Which of these 8 crystals that contain phosphorus has a minimum direct gap of 1.43 eV, within 0.03 eV? I calculated the minimum direct gap one candidate at a time with PBE in Elk. Before these calculations, the structures had been relaxed with LDA. The candidates, with their mean atomic mass, which is known already:

```
candidate        mean atomic mass (u)
NaCdP (P6_3mc)                  55.46
NaSnP (P6_3mc)                  57.56
GaP (wurtzite)                  50.35
GaAlP2 (P3m1)                   39.66
Al3As2P (I-4m2)                 43.63
BP (wurtzite)                   20.89
Al3AsP2 (Imm2)                  36.30
Al3As2P (P3m1)                  43.63
```

For crystals that contain phosphorus, previous results show the minimum direct gap is mostly smaller where the mean atomic mass is higher. We use this to pick the next candidate.

Candidate 1 is Al3As2P (P3m1), with a minimum direct gap of 2.12 eV. That's too high, so next is a crystal with a higher mean atomic mass: NaCdP, at 55.46 u. It gives 0.29 eV. The last two results, joined by a straight line, point to a mean atomic mass of about 48.09 u. Among the candidates left, GaP is nearest, with 50.35 u, and gives 1.45 eV. That is the one. Finished after three runs.